This memo covers a search through 11 crystals of space group Fm-3m for a maximum zone-centre phonon frequency without LO shift of 137.9 cm⁻¹, with a tolerance of 20.0 cm⁻¹. I run PET-OMAD-S calculations in UPET 0.3.1 on one candidate at a time.

Earlier calculations give the volume per atom for each candidate, as follows.

```
candidate  volume per atom (Å³)
RbW2O6                   13.027
Rb2SnCl6                 28.584
Rb2NbCl6                 27.392
SbF3                     10.994
Li3As                    14.048
K2TaPO6                  10.477
K2TaSbO6                 12.613
K2AuBiI6                 41.332
Cd3WS6                   22.756
K2TaAsO6                 11.525
Ba2YNbO6                 14.907
```

Earlier results for crystals of space group Fm-3m show that those with a larger volume per atom mostly have a lower maximum zone-centre phonon frequency without LO shift. This relation guides the choice among the candidates.

Starting with SbF3, I obtain a maximum zone-centre phonon frequency without LO shift of 353.4 cm⁻¹. That is too high, so the next candidate should have a larger volume per atom. I chose Ba2YNbO6, whose volume per atom is 14.907 Å³. It gives 788.3 cm⁻¹. This is against the rule of thumb: Ba2YNbO6 lies further from the target than before. Other factors besides volume per atom play a part, so I keep searching. Since the result is above the target, I picked a crystal with a larger volume per atom: K2AuBiI6, at 41.332 Å³. It gives 135.3 cm⁻¹. The result meets the target value 137.9 cm⁻¹, so this is the crystal I was looking for.